For NbP (I4_1md), which biaxial strain in the (110) plane gives a volume per atom of 15.048 Å³, to within 0.040 Å³? Calculations with PBEsol, run in GPAW, will tell us. Calculations can only be run at the following settings: -3, -2, -1 and 0 %.

We start at 0 %, which gives 15.543 Å³. The current value is too high, and stretching a crystal usually gives it more volume. This points towards -1 %, where the result is 15.301 Å³. A linear estimate from the last two runs puts the target at about -2.0 %. The nearest setting we can use is -2 %, giving 15.061 Å³. This is within the tolerance, so the search stops here.